The biaxial strain in the (11-20) plane at which the density of CdZnS2 (P3m1) attains 4.687 g/cm³, within 0.008 g/cm³, was located by means of PET-OMAD-S calculations in UPET. Runs are available at -3, -2, -1 and 0 % and at no other settings.

At 0 %, the initial run gave a value of 4.586 g/cm³. The next setting, -1 %, was selected on physical grounds: the value so far was too low, and stretching a crystal usually lowers its density. This run gave 4.630 g/cm³. A linear estimate based on the last two runs places the target near -2.3 %. We therefore calculated at -2 %, the closest available setting, and obtained 4.672 g/cm³. The value moved towards the target without reaching it. A further calculation at -3 % returned 4.711 g/cm³. Although the target of 4.687 g/cm³ is bracketed by the results for -3 % and -2 %, two neighbouring settings, neither lies within the tolerance, so the search stops without a match. The closest result is 4.672 g/cm³, obtained with -2 %. Interpolating linearly, the target would be reached at roughly -2.4 %.

The runs set out above are listed again below, in the order in which they were completed.

| strain (%) | density (g/cm³) |
|---|---|
| 0 | 4.586 |
| -1 | 4.630 |
| -2 | 4.672 |
| -3 | 4.711 |